Finding the biaxial strain in the (001) plane at which Sr2SeSO2 (Cc) reaches a target mean nearest-neighbour distance

The task is to tune the biaxial strain in the (001) plane for Sr2SeSO2 (Cc) until its mean nearest-neighbour distance is 2.0259 Å, give or take 0.0005 Å. Each run is a PBEsol calculation in VASP. Only 0, +1, +2 and +3 % can be used as settings.

We start at 0 %. The result is 2.0162 Å. We try +1 % next, because the value is too low and stretching a crystal usually moves its atoms apart. The run gives 2.0205 Å. The linear estimate from the last two runs is about +2.3 %. We take +2 %, the closest available setting. The result is 2.0241 Å. That moved toward the target but did not reach it. We continue to +3 %, which gives 2.0258 Å. The tolerance is met, and no further run is needed.